This entry determines the strain along [110] under uniaxial stress at which PbTiO3 (I4/m) attains a density of 6.55 g/cm³, within a tolerance of 0.01 g/cm³. The calculations use PBE and were run in VASP 6.6.1. Only the settings -1, 0, +1 and +2 % are accessible to calculation.

The search begins at 0 %, where the value obtained is 6.59 g/cm³. The next run uses +2 % and gives 6.50 g/cm³. This setting was chosen because the value so far was too high, and stretching a crystal usually lowers its density. Drawing a straight line through the two most recent results, one expects the target at roughly +0.9 %. At +1 %, the nearest setting to this, the value is 6.55 g/cm³. This value lies within the tolerance, so no further runs are needed.